The aim is a transverse strain of 0.23 % for MgZn2CdS4 (P3m1), within 0.05 %. The strain along [11-20] under uniaxial stress required is searched for with PBE in VASP 6.6.1. No settings other than -1.5, -0.75, +0.75 and +1.5 % were considered in the runs.

A first run at -1.5 % gives 0.46 %. So far the value is too high. -0.75 % is tried next, since a crystal that is stretched in one direction usually shrinks across it. It gives 0.23 %. This result lies within the tolerance, so no further runs are made.